**Energy above the undeformed crystal of HgTe (zinc blende) as a function of uniaxial strain along z**

At what uniaxial strain along z is the energy above the undeformed crystal of HgTe (zinc blende) equal to 3.5 meV/atom, within 0.3 meV/atom? r2SCAN calculations in the unnamed plane-wave code give the answer. The search is limited to -3, -2.5, -1.5, -1 and -0.5 %, as runs at other settings are not possible.

At -1.5 % the result is 1.3 meV/atom.

The current value is too low. It is known that the energy rises as the crystal is deformed further. This points to -2.5 %, and the run there gives 3.6 meV/atom. Close enough to the target. Search finished after two runs.